At which biaxial strain in the (0001) plane does the density of ScAgSe2 (P-3m1) reach 6.16 g/cm³, within 0.01 g/cm³? Calculations with PET-OMAD-S in UPET 0.3.1 answer this. Calculations can be done for -0.75, 0, +0.75 and +1.5 % and for no other setting.

The first run, at −0.75 %, gives 6.25 g/cm³.
The current value is too high. The next setting follows from physics, because stretching a crystal usually lowers its density. We choose 0 %. It yields 6.21 g/cm³.
Drawing a straight line through the last two results gives about +0.94 %. The nearest setting we can use is +0.75 %. There the value is 6.16 g/cm³.
This is close enough to the target of 6.16 g/cm³. The search is complete.